At which biaxial strain in the (100) plane does the strain normal to the plane of AlInCu2O4 (P2/m) reach 0.6 %, within 0.1 %? Calculations with PBEsol in VASP are used to answer this question. Calculations are available only at the following settings: -1, -0.5, +0.5 and +1 %.

At -1 %, the starting point, the calculation returns 1.1 %.

It is well established that a crystal that is stretched in a plane usually gets thinner across it. As the current result was too high, the setting -0.5 % was the sensible next choice, and it returned 0.5 %.

The value is acceptably close to 0.6 %, and no further runs are required.